Which of 10 crystals that contain nitrogen reaches a Young's modulus of 243.7 GPa, within 10.0 GPa? Each candidate is calculated in turn with PBE in Quantum ESPRESSO. The table below lists the formation energy of every candidate, taken from earlier calculations.

```
candidate          formation energy (eV/atom)
Sc3AlN4 (Pm-3m)                       −1.6288
Sc3InN4 (Cmmm)                        −1.3364
Sr2N (R-3m)                           −0.5581
YScN2 (P4/mmm)                        −1.7396
Sc3AlN4 (Pmmm)                        −1.6770
Y2ScInN4 (C2/m)                       −1.2297
RbMgScN2 (P-4m2)                      −0.7950
YSc2InN4 (P4/mmm)                     −1.2410
CrN (rock salt)                       −0.3562
ScAl5N6 (R3)                          −1.3962
```

Earlier results for crystals that contain nitrogen show that those with a higher formation energy mostly have a lower Young's modulus. The choice of candidate follows this rule.

The first candidate is RbMgScN2, with a Young's modulus of 49.4 GPa. Since the result is too low, Sc3AlN4 (Pm-3m) is taken next, with its lower formation energy of −1.6288 eV/atom. It gives 377.7 GPa. The last two results, joined by a straight line, point to a formation energy of about −1.2885 eV/atom. Of the remaining crystals, YSc2InN4, with −1.2410 eV/atom, is closest and gives 284.3 GPa. A linear estimate from the last two results places the target near a formation energy of −1.0724 eV/atom. The closest remaining candidate is Y2ScInN4 (−1.2297 eV/atom), which gives 248.2 GPa. This is the crystal in question, and no further candidates need be examined.